The aim here is to find the biaxial strain in the (001) plane at which LiLa2TaO6 (P2_1/c) has an in-plane stress of 1.668 GPa, to within 0.300 GPa. The runs were done with PET-MAD-S 1.6 in UPET 0.3.1. Calculations are available only at the following settings: -2, -1, +1 and +2 %.

A first calculation at -2 % yields -3.406 GPa. The value so far is too low. Since more stretching needs more tensile stress, the next setting to try is -1 %, which gives -1.600 GPa. A straight line through the last two runs reaches the target at about +0.8 %. The nearest available setting is +1 %, which gives 1.555 GPa. That meets the target within the tolerance, which ends the search after three runs.

All runs mentioned so far are collected in the following table, in the order they were carried out.

| strain (%) | in-plane stress (GPa) |
|---|---|
| -2 | -3.406 |
| -1 | -1.600 |
| 1 | 1.555 |